# Finding the pressure that gives TaAlO4 (P-4m2) a chosen volume per atom

The aim here is a volume per atom of 9.945 Å³ for TaAlO4 (P-4m2), to within 0.020 Å³, by adjusting the pressure. Each trial is a calculation with MACE-MPA-0 in MACE. The calculations can only be carried out at a fixed set of settings, namely 0, 1.5, 3, 4.5 and 6 GPa.

The search opens at 0 GPa, with a result of 10.182 Å³.

The value so far is too high. Since pressure lowers the volume per atom, the next setting to try is 1.5 GPa, on the side this points to. It gives 10.095 Å³.

The last two points, joined by a straight line, suggest about 4.1 GPa. So the next run is at 4.5 GPa, the nearest setting, with a result of 9.933 Å³.

The target of 9.945 Å³ has now been reached closely enough, and the search finishes after three runs.

Taken together, the runs described above look like this, listed in the order they were performed.

| pressure (GPa) | volume per atom (Å³) |
|---|---|
| 0 | 10.182 |
| 1.5 | 10.095 |
| 4.5 | 9.933 |